**A search over the pressure for a target density of Li (bcc)**

For Li (bcc), I determine with PBE calculations in GPAW 26.7.0 the pressure at which the density comes to 0.638 g/cm³ within 0.006 g/cm³. Calculations were feasible at 0, 1, 2 and 4 GPa and at no other setting.

My first run, at 0 GPa, gives 0.568 g/cm³. At this point my result was too low. It is known that pressure raises the density, so the next setting I chose was 2 GPa, and it yielded 0.638 g/cm³. This is close enough to 0.638 g/cm³ to meet the tolerance, and I stopped there.